Among 11 crystals of three elements, a crystal with a formation energy of −0.51 eV/atom is sought, within a tolerance of 0.08 eV/atom. Each candidate is calculated in turn, with PBEsol in CP2K.

The mean nearest-neighbour distance of each candidate is known from earlier calculations and is listed below.

```
candidate  structure  mean nearest-neighbour distance (Å)
W2MoO9          Cmmm                               1.8954
TiV2N3        I4/mmm                               2.0183
Ti8Si5Ge3         Pm                               2.5754
CoNiSi          P3m1                               2.3027
TiSiO4          Pmma                               1.6840
Al2SbP           R3m                               2.4645
IrRu3O8         Cmmm                               1.9446
ZrSi2C3       P6_3mc                               1.9404
LaNbGe3     P6_3/mmc                               2.7336
V2Cd2O7         C2/m                               1.8113
LiZnSn2        P-3m1                               2.7566
```

Previous results for crystals of three elements point to a common tendency, namely that a larger mean nearest-neighbour distance mostly accompanies a higher formation energy. This informs the choice. The search began with Al2SbP. Its formation energy came out as −0.27 eV/atom. The result exceeds the target. The next candidate is therefore TiV2N3, whose mean nearest-neighbour distance is smaller at 2.0183 Å. Its result was −1.51 eV/atom. Drawing a straight line through the previous two results pointed to a mean nearest-neighbour distance of about 2.3781 Å. Among those left, CoNiSi (2.3027 Å) was closest. Its result was −0.47 eV/atom. The result matches the target of −0.51 eV/atom, so this is the crystal that was looked for. The search took three runs.